So here's the problem: for MgTi2NiO6 (R3), what biaxial strain in the (0001) plane gives a density of 4.50 g/cm³, to within 0.01 g/cm³? We'll work it out with PBEsol calculations in Quantum ESPRESSO. Runs exist for -1, 0, +1 and +2 %. Those are the only settings we can pick from.

The first run, at 0 %, gives 4.56 g/cm³.

The current value is too high. It is known that stretching a crystal usually lowers its density. Following that, the next setting is +1 %, with a result of 4.51 g/cm³. So the result falls within the tolerance, and the search is finished after two runs.